## Biaxial strain in the (0001) plane as a handle on the band gap of AlSb (wurtzite)

Here's a search for the biaxial strain in the (0001) plane at which AlSb (wurtzite) has a band gap of 1.00 eV (tolerance 0.01 eV). All runs are PBE, done in VASP. Runs are limited to -0.5, 0, +0.5 and +1 %, and no other settings are available.

First run: 0 %, giving 0.93 eV.

That falls short of the target. To find the direction, the second run is at -0.5 %, giving 1.00 eV. That's within the tolerance, so the search is done.